This search targets a strain normal to the plane of 0.293 % (within 0.060 %) for KMgF3 (cubic perovskite) by varying the biaxial strain in the (110) plane. All runs use PBE in Quantum ESPRESSO. Only the settings -1, -0.5, +0.5 and +1 % could be computed, so the answer has to be chosen from among them.

A first calculation at +1 % results in -0.567 %. At this point my result was too low. It is known that a crystal that is stretched in a plane usually gets thinner across it, so the next setting I chose was +0.5 %, and it yielded -0.272 %.

Drawing a straight line through the two most recent results, I place the target at about -0.46 %. The calculation at -0.5 %, the closest setting available, yields 0.324 %. This is close enough to 0.293 % to meet the tolerance, and I stopped there.